# Crystals of four elements screened by volume per atom

Among 11 crystals of four elements, one with a volume per atom of 18.27 Å³, within 0.80 Å³, was sought. Each candidate was calculated in turn with r2SCAN in the unnamed code.

The mean atomic mass was available for all candidates before the search and is shown in the following table.

| candidate | mean atomic mass (u) |
|---|---|
| Ti2NbMoN4 (Cmmm) | 43 |
| Li2HgSiTe4 (I-42m) | 94 |
| AlGa2InAs4 (R3m) | 73 |
| GaCdCuS3 (Cc) | 57 |
| AlGaIn2As4 (Pm) | 78 |
| Ca2TaAlO6 (Fm-3m) | 38 |
| Na2CuAgI4 (P-42m) | 91 |
| CaMgTi2P4 (P4/mmm) | 36 |
| NaY2CuS4 (Cmcm) | 49 |
| Zr3TiPt4Si4 (Pm) | 101 |
| Zr2Ti2SiGe (P4mm) | 63 |

Earlier results for crystals of four elements showed that those with a higher mean atomic mass mostly had a larger volume per atom. This guided the choice of candidates.

The first candidate was AlGaIn2As4, with a volume per atom of 25.49 Å³.

This was too high, so a crystal with a lower mean atomic mass came next: Zr2Ti2SiGe, with a mean atomic mass of 63 u. It gave 18.18 Å³.

The value was within the tolerance, so this crystal was taken as the result of the search.